The task is to find, among 10 crystals that contain vanadium, one with a density of states near the Fermi level of 0.420 states/eV per atom, within 0.030 states/eV per atom. Candidates are calculated one by one with PBE in VASP. The volume per atom of every candidate has been calculated before. These values appear in the table.

| candidate | volume per atom (Å³) |
|---|---|
| ScNbVMo (Pm) | 17.1 |
| HfV (WC type) | 18.6 |
| TiV2Si2C5 (R3m) | 11.4 |
| VWSe4 (Cmmm) | 21.3 |
| Ta4VC5 (I4/mmm) | 10.9 |
| VNi3 (I4/mmm) | 11.2 |
| TaNb2V2N5 (R3m) | 10.0 |
| VBO3 (R-3c) | 9.1 |
| VAlN (P4/nmm) | 11.4 |
| VSnBC (P3m1) | 13.4 |

For crystals that contain vanadium, volume per atom and density of states near the Fermi level mostly rise together in earlier results. A larger volume per atom thus points to a higher density of states near the Fermi level. This rule is limited to crystals that contain vanadium. The search begins with VSnBC. The result is 0.559 states/eV per atom. This is too high. The next candidate should have a smaller volume per atom. TiV2Si2C5, at 11.4 Å³, gives 0.477 states/eV per atom. A linear estimate from the last two results points to a volume per atom of about 10.0 Å³. The closest candidate left is TaNb2V2N5, with 10.0 Å³. Its result is 0.646 states/eV per atom. With TaNb2V2N5, the value went the wrong way. The volume per atom alone does not decide the outcome. We go on. Since the result is too high, the next choice is VBO3, with a smaller volume per atom of 9.1 Å³. The calculation gives 0.421 states/eV per atom. Its result lies within the tolerance of the target value, 0.420 states/eV per atom. This crystal is the one sought.